We look among 11 crystals of space group P-6m2 for one with a maximum zone-centre phonon frequency without LO shift of 659 cm⁻¹, to within 10 cm⁻¹. Each candidate is calculated separately with PET-OMat-S in UPET. The volumes per atom of the candidates, known from earlier calculations, are as follows:

| candidate | volume per atom (Å³) |
|---|---|
| Ge3Sn | 27.035 |
| Zr5HfN6 | 12.081 |
| KMoAsCl2 | 27.341 |
| La4TiAs4C | 32.379 |
| Co2Pd2SiGe | 13.222 |
| TaCr5N6 | 8.608 |
| Al6CoAu | 16.038 |
| ZrTa2N3 | 11.465 |
| TiCo6W | 11.492 |
| Ca2Y2As2C | 26.030 |
| Ni2Pd2SiGe | 13.332 |

For crystals of space group P-6m2, previous results indicate that the maximum zone-centre phonon frequency without LO shift mostly falls as the volume per atom rises: a larger volume per atom tends to mean a lower maximum zone-centre phonon frequency without LO shift. The choice of candidate follows this trend.

We start with Zr5HfN6. It gives 620 cm⁻¹.

That is below the target, so the next candidate should have a smaller volume per atom: TaCr5N6, whose volume per atom is 8.608 Å³. It gives 655 cm⁻¹.

This crystal meets the target of 659 cm⁻¹ within the tolerance, so it is the one we were looking for, found after two runs.